## Tuning the mean nearest-neighbour distance of Hf2CN (R-3m) by biaxial strain in the (0001) plane

The target is a mean nearest-neighbour distance of 2.271 Å for Hf2CN (R-3m), to within 0.001 Å. The setting varied is biaxial strain in the (0001) plane, and each run uses MACE-MPA-0 in MACE. Calculations are available only at the following settings: -1, -0.5, 0, +0.5 and +1 %.

A first calculation at 0 % returns 2.282 Å.

At this point the value is too high. From physics, stretching a crystal usually moves its atoms apart, so -0.5 % comes next, with a result of 2.277 Å.

On a straight line through the previous two results the target falls at about -1.10 %. Running at -1 %, the nearest setting, gives 2.271 Å.

That result meets the target of 2.271 Å within the tolerance, so no further runs are needed.